One candidate at a time, r2SCAN runs in the unnamed code look for a crystal among 8 crystals of space group I-42d that contain arsenic with a maximum zone-centre phonon frequency without LO shift of 290 cm⁻¹, within 7 cm⁻¹.

From earlier calculations, the candidates have the following volumes per atom:

```
candidate  volume per atom (Å³)
CdSiAs2                  23.946
SiSnAs2                  24.330
ZnGeAs2                  22.546
MgGeAs2                  24.664
GePbAs2                  26.564
GaAlAs2                  22.827
CdPbAs2                  29.993
In2SbAs                  31.708
```

The choice is guided by earlier results for crystals of space group I-42d that contain arsenic: a larger volume per atom has mostly come with a lower maximum zone-centre phonon frequency without LO shift.

The search starts with CdPbAs2, which gives 199 cm⁻¹.

Since the result falls short of the target, the next candidate is chosen with a smaller volume per atom. This is GePbAs2, with a volume per atom of 26.564 Å³, and its calculation yields 268 cm⁻¹.

From the last two results, a straight line points to a volume per atom near 25.471 Å³. MgGeAs2 is nearest among those left, with 24.664 Å³, and gives 293 cm⁻¹.

This crystal fits the target, so the search stops here.